Problem: which of 10 crystals that contain molybdenum has a density of 12.87 g/cm³ within 0.20 g/cm³? The density is calculated one candidate at a time with LDA in VASP. The mean atomic mass of each candidate, known beforehand, is given in the table.

| candidate | structure | mean atomic mass (u) |
|---|---|---|
| WMoS6 | P4/mmm | 59 |
| VMo3N4 | P-3m1 | 49 |
| MoB2 | P6/mmm | 39 |
| ZrMoC2 | R-3m | 53 |
| WMoSi2Ge2 | C2/m | 80 |
| WMoSe4 | P-6m2 | 99 |
| TiRu2MoN2 | P4mm | 62 |
| Hf3MoN2 | Imm2 | 110 |
| NaMoN3 | cubic perovskite | 32 |
| NbCo6Mo | P4/mmm | 68 |

The choice is guided by earlier results for crystals that contain molybdenum, in which a higher mean atomic mass was mostly accompanied by a higher density.

Calculation begins with WMoSi2Ge2, which gives 9.57 g/cm³.

Too low. Next: Hf3MoN2, with a higher mean atomic mass (110 u). Result: 12.92 g/cm³.

This is the crystal sought. The search is complete after two runs.